Here the aim is to adjust the biaxial strain in the (0001) plane until the density of TiTaSnS6 (P3m1) comes within 0.010 g/cm³ of 4.746 g/cm³. Each run is a calculation with r2SCAN+D3(BJ) in GPAW 26.7.0. In the present case, a calculation can be run at -1, 0, +1 and +2 % only.

We begin at 0 % and obtain 4.880 g/cm³. The current value is too high. From physics we expect the following: stretching a crystal usually lowers its density. Following this, we continue with +2 % and obtain 4.744 g/cm³. With this result the target is met within the tolerance. In total the search required two runs. An interpolation between the runs suggests that the value of exactly 4.746 g/cm³ corresponds to roughly +1.97 %.